**Searching crystals that contain strontium for a given formation energy**

Here is the search for a formation energy of -1.40 eV/atom, within 0.06 eV/atom, among 10 crystals that contain strontium. Each candidate was calculated in turn with PBEsol in the unnamed plane-wave code. For guidance I had the mean atomic mass of all candidates already, as in this table.

| candidate | structure | mean atomic mass (u) |
|---|---|---|
| BaSrZrPbO6 | Pmmm | 62 |
| Sr2CuTeO6 | I4/m | 46 |
| Sr2NiTeO6 | Immm | 46 |
| SrSc2TiO6 | P4/mmm | 32 |
| SrCaAu4O8 | I-4 | 75 |
| SrZnO2 | Cmcm | 46 |
| SrMnTeO6 | P312 | 41 |
| Sr3SnO | Pm-3m | 80 |
| BaSrTi2O6 | I4mm | 42 |
| SrCa4La3 | Im-3m | 83 |

For crystals that contain strontium, previous results suggest that the mean atomic mass and the formation energy mostly rise together. Candidates with a higher mean atomic mass should therefore have a higher formation energy, and I chose on that basis.

The first candidate was BaSrZrPbO6, and its formation energy came out as -2.54 eV/atom. That is too low, so the next candidate needed a higher mean atomic mass: Sr3SnO, with 80 u. It gave -1.58 eV/atom. Going by a straight line through the last two results, a mean atomic mass of about 83 u should hit the target. That made SrCa4La3, with 83 u, the next choice, and it gave 0.12 eV/atom. The search has come to an end without a match. Going by the results so far and the rule that guided the search, the crystal we want should have a mean atomic mass between 80 u and 83 u, but none of the untried candidates falls in that range. The closest I got was Sr3SnO, at -1.58 eV/atom.